The aim is to find the biaxial strain in the (001) plane that brings the minimum direct gap of SiO2 (C222_1) to 7.431 eV, to within 0.005 eV. Calculations use HSE06@PBE in GPAW. Geometries were relaxed with PBEsol before the runs reported here. The available settings are -0.75, 0, +0.75 and +1.5 %, and runs are limited to these.

Starting at +0.75 %, the calculation yields 7.391 eV.
Since the result falls short and a single run cannot show the direction, we probe -0.75 %. The result is 7.461 eV.
Linearly, the last two runs point to about -0.11 %. Running at 0 %, the nearest available, yields 7.428 eV.
The target of 7.431 eV is thus met within the tolerance after three runs.

The runs described above are listed below in the order they were made.

```
strain (%)  minimum direct gap (eV)
0.75                          7.391
-0.75                         7.461
0                             7.428
```